The formation energy of crystals that contain hafnium: a search for a set value

We look for a formation energy of -0.343 eV/atom, within 0.050 eV/atom, among 11 crystals that contain hafnium. Each candidate is calculated separately. The method is PET-OMat-S, the program UPET. Earlier calculations give the mean nearest-neighbour distance of each candidate. The table below lists them.

| candidate | mean nearest-neighbour distance (Å) |
|---|---|
| ZrHf2Ta3N6 (P-62m) | 2.22 |
| HfTiRuN3 (P3m1) | 2.14 |
| Zr4Hf8AlGa3 (Fmm2) | 3.02 |
| Rb2HfCdS4 (P-6m2) | 2.65 |
| HfTiSi (P4/nmm) | 2.70 |
| ZrHf2CN2 (Imm2) | 2.27 |
| HfTiCrN3 (P3m1) | 2.13 |
| ZrHf7Si8 (C2) | 2.58 |
| Hf4Mo2BN (P-3m1) | 2.46 |
| HfTiCuSb3 (Pmm2) | 2.84 |
| ZrHfCr4N6 (P3m1) | 2.12 |

Earlier results for crystals that contain hafnium show a pattern. Those with a larger mean nearest-neighbour distance mostly have a higher formation energy. We use this to choose the next candidate.

The search begins with ZrHf2CN2, which gives -1.583 eV/atom.

Too low. We need a larger mean nearest-neighbour distance, so we take Zr4Hf8AlGa3 (3.02 Å). It gives -0.150 eV/atom.

The straight line through the last two results reaches the target at a mean nearest-neighbour distance of about 2.92 Å, and HfTiCuSb3 (2.84 Å) is closest among those left. It gives -0.305 eV/atom.

That is close enough. HfTiCuSb3 gives -0.305 eV/atom, which matches the target of -0.343 eV/atom.